For Cs2PtH6 (Fm-3m), we seek the pressure giving a volume per atom of 16.31 Å³, with a tolerance of 0.60 Å³, from r2SCAN calculations carried out in the unnamed plane-wave code. Calculations are available only at -2, -1, 0, 1.8, 4.2, 9, 18, 30, 45 and 60 GPa.

We begin at 0 GPa, which gives 20.10 Å³. The value so far is too high. Since pressure lowers the volume per atom, the next run used 30 GPa, which gave 11.31 Å³. A straight line through the last two runs reaches the target at about 12.9 GPa. The nearest available setting, 9 GPa, gives 14.74 Å³. With the target bracketed by 0 GPa and 9 GPa, the next calculation is at 4.2 GPa, yielding 16.61 Å³. This value falls within the tolerance, and no further runs are needed. Interpolation between the runs places the exact value of 16.31 Å³ at about 4.97 GPa.